## Selection by volume per atom within crystals that contain palladium

Which of 12 crystals that contain palladium has a volume per atom of 15.78 Å³, to within 0.20 Å³? To answer this, candidates are calculated one after another with MS2, using GPAW 26.7.0. For all candidates the mean atomic mass is available in advance. The values are as follows.

\begin{tabular}{lrr}
\hline
candidate & structure & mean atomic mass (u) \\
\hline
PdTe & zinc blende & 117.01 \\
ScAlPd2 & Heusler & 71.19 \\
TiPdGe & half-Heusler & 75.64 \\
TiNb2PdSi4 & Pm & 56.55 \\
ScGaPd2 & Heusler & 81.88 \\
Ni3PdSi2Ge2 & Pm & 60.49 \\
MnPd & CsCl type & 80.68 \\
MgGa6Pd & P4/mmm & 68.63 \\
LiGa2Pd & Heusler & 63.20 \\
AlPd & CsCl type & 66.70 \\
ScInPd2 & Heusler & 93.15 \\
TaNb2PdSi4 & Pm & 73.19 \\
\hline
\end{tabular}

Earlier results for crystals that contain palladium show that those with a higher mean atomic mass mostly have a larger volume per atom, and this guides the choice of candidates.

The first candidate is ScInPd2, whose volume per atom comes out as 17.22 Å³. The last result is too high, so a crystal with a lower mean atomic mass was taken next: ScGaPd2, with a mean atomic mass of 81.88 u. It gave 15.77 Å³. This crystal meets the requirement, and the search is accordingly closed.